Target: a minimum direct gap of 1.01 eV ± 0.09 eV, sought among 13 crystals that contain lead. Each candidate is a separate LDA calculation in VASP. Geometry relaxation was done separately with r2SCAN, and the resulting structures were used as they stood.

The mean atomic mass of each candidate is already known and is listed below.

```
candidate	mean atomic mass (u)
MgTi2PbO6 (Pmm2)	42.3
ZnPbSeS (P6_3mc)	95.9
BaTi2PbO6 (Pmm2)	53.6
BaSrZrPbO6 (F-43m)	61.9
Pb4Te3Se (P4/mmm)	161.3
Li2PbF6 (P321)	37.2
TlPbBr3 (Pnma)	130.3
SrTi2PbO6 (P4/mmm)	48.7
Cd2Pb3Se5 (C2/m)	124.1
Cd2PbS3 (P-3m1)	88.0
ZrHfPb2O6 (P4/mmm)	78.0
HfTiPb2O6 (Fm-3m)	73.7
Pb2TeS (R-3m)	143.5
```

For crystals that contain lead, earlier results link a higher mean atomic mass to a smaller minimum direct gap in most cases, so candidates were chosen with this in mind.

BaSrZrPbO6 is calculated first and gives 2.51 eV. To bring the value down, a candidate with a higher mean atomic mass is needed. Cd2Pb3Se5, whose mean atomic mass is 124.1 u, gives 1.01 eV. The search ends with this crystal, whose result is within the tolerance.